Target: a volume per atom of 23.6 Å³ ± 0.1 Å³ for CrSb2 (Pnn2). The setting varied is biaxial strain in the (001) plane, and each run is a PBE calculation in VASP. The available settings are limited to -1.5, -0.75, 0, +0.75 and +1.5 %.

The first run, at 0 %, gives 23.1 Å³. It is known that stretching a crystal usually gives it more volume. As the value at this point was too low, +1.5 % was chosen next and returned 23.6 Å³. This is within the tolerance of the target, so the search ends here.